Question: at what pressure is the volume per atom of SiGe5N8 (Pm) equal to 11.898 Å³, within 0.060 Å³? Method: PBE calculations with GPAW. The choice is limited to 0, 5, 10 and 20 GPa, the only settings at which runs can be made.

A first run at 0 GPa gives 12.480 Å³. The value is too high. Since pressure lowers the volume per atom, the next setting to try is 10 GPa, which gives 11.873 Å³. This is within the tolerance, so the search stops here. For exactly 11.898 Å³, interpolation between the runs gives about 9.59 GPa.